For GaSe (P6_3/mmc), the aim is a maximum zone-centre phonon frequency without LO shift of 295.7 cm⁻¹, within 0.6 cm⁻¹, by adjusting the biaxial strain in the (0001) plane. Each run is calculated with PBE+D3(BJ) in VASP 6.6.1. Runs could be performed at 0, +0.8, +1.6 and +2.4 % and at no other settings.

The first run, at 0 %, gives 303.7 cm⁻¹. The value from the first run, made at an extreme setting, exceeds the target. With the search thus confined to one side, +0.8 % follows and gives 300.3 cm⁻¹.

By a linear estimate from the last two runs, the target lies at about +1.88 %. The nearest setting, +1.6 %, yields 297.4 cm⁻¹. A straight line through the last two runs reaches the target at about +2.07 %. The nearest available setting, +2.4 %, gives 294.2 cm⁻¹. The target of 295.7 cm⁻¹ lies between the results for the neighbouring settings +1.6 % and +2.4 %, yet neither comes within the tolerance. The closer is +2.4 %, with 294.2 cm⁻¹, and a straight line between the two results reaches the target at about +2.02 %.